## Electron affinity of films with (11-20) faces that contain oxygen: screening for a target value

Task: among 14 films with (11-20) faces that contain oxygen, find one with an electron affinity of 3.526 eV ± 0.100 eV. Candidates are calculated one by one with LDA in Quantum ESPRESSO.

Earlier calculations give the mean nearest-neighbour distance of all candidates. They are collected in the following table.

```
candidate        crystal structure   film  mean nearest-neighbour distance (Å)
RbScO2(11-20)                 R-3m  4.8 Å                               2.2166
MgGaInO4(11-20)                R3m  6.6 Å                               1.9297
AlGaO3(11-20)                  R3c  9.7 Å                               1.8425
YCoO3(11-20)                  R-3c  5.3 Å                               1.9134
GaAgO2(11-20)                 P3m1  4.6 Å                               1.8992
KScO2(11-20)                  R-3m  4.8 Å                               2.1744
LiTaO3(11-20)                  R3c  5.1 Å                               1.8524
InGaZnO4(11-20)                R3m  4.9 Å                               1.9156
ZnCdO2(11-20)                  R3m  5.0 Å                               1.9197
NaNbO3(11-20)                  R3c  5.4 Å                               1.9514
CaHfO2F2(11-20)                R3m  7.3 Å                               2.0520
LiAsO3(11-20)                  R-3  7.2 Å                               1.8065
ScAlO3(11-20)                  R3c  5.0 Å                               1.8601
LiNbO3(11-20)                  R3c  7.6 Å                               1.8712
```

The selection was guided by earlier results for films with (11-20) faces that contain oxygen, according to which those with a larger mean nearest-neighbour distance mostly have a smaller electron affinity.

First run, MgGaInO4(11-20): electron affinity 4.472 eV.

To bring the value down, CaHfO2F2(11-20) is calculated (mean nearest-neighbour distance 2.0520 Å, larger): 1.619 eV.

The target corresponds, by a straight line through the two latest results, to a mean nearest-neighbour distance of about 1.9703 Å. NaNbO3(11-20) is closest at 1.9514 Å. It gives 2.565 eV.

The search was concluded with no match found. A mean nearest-neighbour distance between 1.9297 Å and 1.9514 Å is expected for the wanted crystal, based on the results obtained and the rule followed, and the untried candidates were checked against that range without success. Nearest result: MgGaInO4(11-20), 4.472 eV.